Which of 13 crystals of space group R3m has a maximum zone-centre phonon frequency without LO shift of 579.3 cm⁻¹, within 20.0 cm⁻¹? We calculate the maximum zone-centre phonon frequency without LO shift for one candidate at a time with PBE in VASP 6.6.1.

The bulk modulus of every candidate is already known from earlier calculations. The table below collects these values.

\begin{tabular}{lr}
\hline
candidate & bulk modulus (GPa) \\
\hline
MgZnSe2 & 50.2 \\
MgGeSeS & 56.2 \\
Al5As2PN2 & 91.2 \\
Al3In2As3P2 & 63.8 \\
Cd3Hg2Te5 & 34.6 \\
TiMoN & 225.8 \\
Cu3AgSO & 51.5 \\
Al2Ga2SbAs3 & 57.5 \\
Al5As3P2 & 73.1 \\
AlInSbAs & 48.4 \\
GeTe & 32.6 \\
Zr2Co2SbP & 147.5 \\
MnCdTe2 & 37.0 \\
\hline
\end{tabular}

Looking at earlier results for crystals of space group R3m, a higher bulk modulus usually comes with a higher maximum zone-centre phonon frequency without LO shift. The search makes use of this. Starting with MgZnSe2, the calculation gives 282.1 cm⁻¹. The value falls short, so we move to Zr2Co2SbP, with a higher bulk modulus of 147.5 GPa, and obtain 285.7 cm⁻¹. Since the result is below the target, the next candidate should have a higher bulk modulus. We pick TiMoN (225.8 GPa), which gives 570.8 cm⁻¹. That does it. The calculation for TiMoN gives 570.8 cm⁻¹, which meets the target after three runs.